One candidate at a time, the ionisation energy of 16 films that contain gallium is calculated with PBE in VASP until one comes to 5.7 eV, within 0.1 eV. Earlier calculations give the mean nearest-neighbour distance of each candidate:

| candidate | crystal structure | film | mean nearest-neighbour distance (Å) |
|---|---|---|---|
| Ga5As3P2(110) | – | 10 Å, P at the surface | 2.43 |
| Al2Ga3As5(11-20) | R3m | 8.1 Å | 2.47 |
| Ga5AsP4(100) | Imm2 | 5.9 Å | 2.37 |
| GaSb(110) | zinc blende | 17.6 Å | 2.68 |
| ScAl2GaN4(110) | P4mm | 6.4 Å | 2.02 |
| ScGaIn2O6(11-20) | P-6m2 | 5.1 Å | 1.98 |
| Al3Ga2SbAs4(11-20) | R3m | 4.1 Å | 2.45 |
| Al2Ga2BiSbP2(11-20) | – | 8 Å, Bi at the surface | 2.45 |
| Al2Ga3As3P2(100) | Imm2 | 6.0 Å | 2.40 |
| Al2Ga2PN3(11-20) | P3m1 | 5.0 Å | 1.93 |
| AlGaInN3(11-20) | P3m1 | 4.9 Å | 1.90 |
| AlGa2Sb3(100) | Imm2 | 4.4 Å | 2.65 |
| Ga3AlN4(11-20) | P3m1 | 6.4 Å | 1.87 |
| GaAlP2(100) | P-4m2 | 17.5 Å | 2.37 |
| AlGa3O6(100) | – | 12 Å, Al at the surface | 1.88 |
| NbGaO4(100) | Cmmm | 13.1 Å | 1.89 |

Earlier results for films that contain gallium show that those with a larger mean nearest-neighbour distance mostly have a lower ionisation energy. This guides the choice. Run 1 is Al2Ga3As3P2(100). Its ionisation energy is 5.3 eV. To bring the value up, Ga5AsP4(100) is taken next, with a smaller mean nearest-neighbour distance of 2.37 Å. It gives 5.3 eV. The value is below the target, so ScAl2GaN4(110) comes next. Its mean nearest-neighbour distance, 2.02 Å, is smaller, and its result is 4.1 eV. The result for ScAl2GaN4(110) lies further from the target, although the mean nearest-neighbour distance suggested otherwise. The search continues with this in mind. To bring the value up, Ga3AlN4(11-20) is taken next, with a smaller mean nearest-neighbour distance of 1.87 Å. It gives 5.9 eV. Linear estimate: mean nearest-neighbour distance about 1.89 Å. Nearest remaining candidate: NbGaO4(100), at 1.89 Å. Result: 7.3 eV. The result for NbGaO4(100) moved away from the target, against the rule of thumb. Mean nearest-neighbour distance alone does not decide the outcome. The search continues. Since the value is above the target, a candidate with a larger mean nearest-neighbour distance follows: ScGaIn2O6(11-20), at 1.98 Å. Result: 5.7 eV. This crystal meets the criterion, so no further candidates are checked.